# Screening crystals of space group Pm-3m for a specified bulk modulus

This section searches 11 crystals of space group Pm-3m for a bulk modulus of 32.73 GPa, with a tolerance of 8.00 GPa. We compute the bulk modulus of one candidate after another with PBE in the unnamed code. The following table gives, for every candidate, the mean nearest-neighbour distance known from earlier calculations.

| candidate | mean nearest-neighbour distance (Å) |
|---|---|
| Hf4CN3 | 2.29 |
| Lu3ZrS4 | 2.67 |
| Sc3HfN4 | 2.26 |
| Hg3SI | 2.92 |
| Ge4Se3S | 2.81 |
| Si4GeSn3 | 2.78 |
| Hf4C3N | 2.31 |
| HfTa3C4 | 2.26 |
| Sn4As3P | 2.88 |
| Sc4Se3S | 2.71 |
| Mn4P | 2.33 |

The choice of the next candidate follows a trend seen in earlier results for crystals of space group Pm-3m: a larger mean nearest-neighbour distance mostly comes with a lower bulk modulus.

1. For Sn4As3P, our first candidate, the calculation yields 65.86 GPa.
2. We are above the target and move to Hg3SI, whose mean nearest-neighbour distance of 2.92 Å is larger. This gives 27.28 GPa.

Here the result agrees with the target of 32.73 GPa, which identifies this crystal as the one sought.